## Screening films with (010) faces by ionisation energy

This search asks which of 11 films with (010) faces has an ionisation energy of 7.278 eV to within 0.100 eV. Candidates are calculated one by one with PBE, using VASP. The band gap of each candidate is known from previous calculations and is given in the table.

| candidate | crystal structure | film | band gap (eV) |
|---|---|---|---|
| AlGa2SbAs2(010) | Cm | 8.4 Å | 0.95 |
| MgZn2O3(010) | Imm2 | 4.9 Å | 1.84 |
| YScAlInN4(010) | Cm | 7.0 Å | 1.43 |
| TiO2(010) | Pbcn | 5.6 Å | 2.70 |
| Al2GaSb3(010) | Imm2 | 19.8 Å | 0.60 |
| ScAl3N4(010) | Cm | 6.5 Å | 2.49 |
| MgGeN2(010) | Pna2_1 | 6.7 Å | 1.94 |
| Si3GeC4(010) | Cm | 7.1 Å | 0.34 |
| Zn4CdTeS4(010) | R3m | 8.0 Å | 1.68 |
| Ca4TeCI2(010) | C2/m | 10.4 Å | 0.56 |
| YSc2AlN4(010) | C2/m | 4.8 Å | 0.54 |

In earlier results for films with (010) faces, a larger band gap usually came with a higher ionisation energy. The search makes use of this. The first candidate is MgGeN2(010), and its ionisation energy comes out as 5.424 eV. The result is below the target. Next is TiO2(010), with a larger band gap of 2.70 eV, which gives 7.316 eV. This crystal meets the target of 7.278 eV, so the search stops after two runs.